**Tuning the maximum atomic spin moment of FeNi (P4/mmm) by strain along [100] under uniaxial stress**

I sought the strain along [100] under uniaxial stress at which the maximum atomic spin moment of FeNi (P4/mmm) comes to 2.381 μB with a tolerance of 0.006 μB, running PBEsol calculations in VASP 6.6.1 at several settings. Calculations are available only at the following settings: -1.5, 0, +1.5 and +3 %.

A first calculation at +3 % yields 2.413 μB. I began at one end of the range of settings, and the result there was too high. All remaining candidates lie on the opposite side, so the second run uses +1.5 %. It gives 2.380 μB. That is close enough to 2.381 μB, and the search is complete. Interpolation between the calculated points places exactly 2.381 μB at approximately +1.55 %.